At which pressure does MgZrTiO5 (Cmc2_1) reach a lattice parameter b of 10.01 Å, within 0.01 Å? I worked this out with PBEsol calculations in the unnamed plane-wave code. The setup allows runs at 0, 2, 4 and 8 GPa, but not at any other setting.

The first run, at 0 GPa, gave 10.04 Å. With the current value too high, and given that pressure usually shortens the lattice parameters, the sensible next step was 4 GPa. It produced 9.97 Å.

Drawing a straight line through the last two results puts the target near 1.7 GPa, so I went to the closest setting, 2 GPa, and got 10.01 Å. With that, the target of 10.01 Å is met within the tolerance, and the search is done.